**Screening crystals that contain aluminium for a set minimum direct gap**

Among 14 crystals that contain aluminium, we are looking for one whose minimum direct gap is 1.76 eV, to within 0.10 eV. Each candidate is calculated in turn with AM05 in SIESTA. All calculations start from crystal structures relaxed with PBEsol. The table below lists the mean atomic mass of each candidate, which is already known.

```
candidate	mean atomic mass (u)
ScAl2GaN4 (R-3m)	28
AlAuO2 (P6_3/mmc)	64
Al5InN6 (P3m1)	28
AlGa3In2N6 (P3m1)	46
LaLuAl2O6 (Fm-3m)	46
YAlO3 (R-3c)	33
AlGa3In2As6 (P3m1)	76
GaAlP2 (P3m1)	40
AlGa3In2P6 (P3m1)	54
YAl2GaN4 (Pmmm)	34
ScAlInN3 (Imm2)	38
Al2BSb2As (I-4m2)	64
BaTiAl2O6 (P4/mmm)	34
AlBiS3 (P2_1/m)	66
```

Earlier results show that, for crystals that contain aluminium, the minimum direct gap is mostly smaller where the mean atomic mass is higher. This is the rule we use to pick candidates. We begin with AlGa3In2N6, which gives 0.80 eV. That is too low, so next we take a crystal with a lower mean atomic mass: YAl2GaN4, whose mean atomic mass is 34 u. It gives 1.97 eV. The result is above the target. We therefore move to a higher mean atomic mass and try ScAlInN3 (38 u), which gives 2.06 eV. ScAlInN3 did not behave as the rule of thumb suggested: its result moved away from the target. So the mean atomic mass is not the whole story, and we keep searching. We are too high, which points to a crystal with a higher mean atomic mass. With 40 u, GaAlP2 fits, and it gives 1.71 eV. With that, this crystal meets the target of 1.76 eV, and no further candidates need checking.